Here we search for the biaxial strain in the (010) plane that brings the strain normal to the plane of ZrO2 (Pca2_1) to 1.05 %, to within 0.20 %. Each trial is a calculation with PET-MAD-S 1.6 in UPET. Only -3, -1.5, +1.5 and +3 % are available as settings for the runs, and any answer must be chosen from among them.

Our first calculation, at +1.5 %, yields −0.97 %. With a value that is too low, we can use what physics tells us to pick the next setting. In this case a crystal that is stretched in a plane usually gets thinner across it, which points toward −3 %, and that setting gives 2.12 %. A straight line through the last two runs reaches the target at about −1.4 %. The nearest setting available is −1.5 %, and it gives 1.04 %. That result is close enough to the target, 1.05 %, and the search ends after three runs.